## Search over pressure for the volume per atom of MnFeNiPt (Pmmm)

Calculations with PBEsol in GPAW were used to find the pressure at which the volume per atom of MnFeNiPt (Pmmm) came to 12.069 Å³, to within 0.010 Å³. Runs were available for 0, 1.5, 3 and 4.5 GPa, and only for these.

The run at 0 GPa came first and yielded 12.328 Å³. The value so far was too high. Because pressure lowers the volume per atom, the next run used 3 GPa, which gave 12.156 Å³. A straight line through the last two runs reached the target at about 4.5 GPa. The nearest available setting was 4.5 GPa, which gave 12.074 Å³. This lay close enough to 12.069 Å³, and the search was ended after three runs.